Among 15 silver-doped crystals, we look for one with a change in volume per atom of 0.693 % ± 0.090 %. Candidates are calculated one by one with PET-OMat-S in UPET 0.3.1.

Each candidate's distance to the site's neighbours, as found in earlier calculations, is given in the table.

| candidate | crystal structure | defect | mean distance to neighbours (Å) |
|---|---|---|---|
| TiSi | Pnma | Ag-doped, cell of 32 atoms | 2.67 |
| CaSO4 | Cmcm | Ag-doped, cell of 48 atoms | 2.61 |
| Au2P3 | C2/m | Ag-doped, cell of 30 atoms | 2.42 |
| Co3NiSi8 | Pm-3m | Ag-doped, cell of 48 atoms | 2.51 |
| LaGa3Cu | I4mm | Ag-doped, cell of 25 atoms | 2.59 |
| MgPd2Pt5 | I4/mmm | Ag-doped, cell of 32 atoms | 2.83 |
| Pt2Si | I4/mmm | Ag-doped, cell of 24 atoms | 2.75 |
| CaMgF4 | Cmmm | Ag-doped, cell of 24 atoms | 2.30 |
| LuInAu2 | Heusler | Ag-doped, cell of 32 atoms | 3.02 |
| MnAl2FeRh4 | P4/mmm | Ag-doped, cell of 32 atoms | 2.66 |
| MgW | Cmmm | Ag-doped, −1% biaxial strain in the (010) plane, cell of 36 atoms | 2.97 |
| GaPt5P | P4/mmm | Ag-doped, cell of 28 atoms | 2.86 |
| Cu | fcc | Ag-doped, cell of 27 atoms | 2.61 |
| MgGeO3 | R-3 | Ag-doped, cell of 40 atoms | 2.29 |
| NiCuSi | half-Heusler | Ag-doped, cell of 24 atoms | 2.45 |

For silver-doped crystals, a larger distance to the site's neighbours has mostly gone with a smaller change in volume per atom in earlier results, and the choice follows this.

1. Starting with Ag-doped CaSO4, the calculation gives 1.247 %.
2. To lower the result, the next crystal has a larger distance to the site's neighbours: Ag-doped TiSi, 2.67 Å, giving 1.677 %.
3. Ag-doped TiSi does not follow the guide, as its result moved away from the target. So more than distance to the site's neighbours matters, and the search continues. To lower the result, the next crystal has a larger distance to the site's neighbours: Ag-doped GaPt5P, 2.86 Å, giving 0.712 %.

This is the crystal sought, and the search stops here after three runs.